Search for the biaxial strain in its plane that gives VCrCl6 (single layer) the wanted work function

Using VASP with PBEsol, a series of runs for VCrCl6 (single layer) was made to locate the biaxial strain in its plane that gives a work function of 5.838 eV to within 0.004 eV. Runs are restricted to 0, +0.75, +1.5 and +3 %.

The first run, at 0 %, gives 5.787 eV. Here the opening run sat at a limit of the range and came out too low. The search therefore turns to the remaining side, where +0.75 % gives 5.811 eV. A straight line through the last two runs reaches the target at about +1.59 %. The nearest available setting is +1.5 %, which gives 5.835 eV. That is close enough to 5.838 eV, and the search concludes after three runs.

The table below collects every run from the preceding text, in the order of execution.

```
strain (%),work function (eV)
0,5.787
0.75,5.811
1.5,5.835
```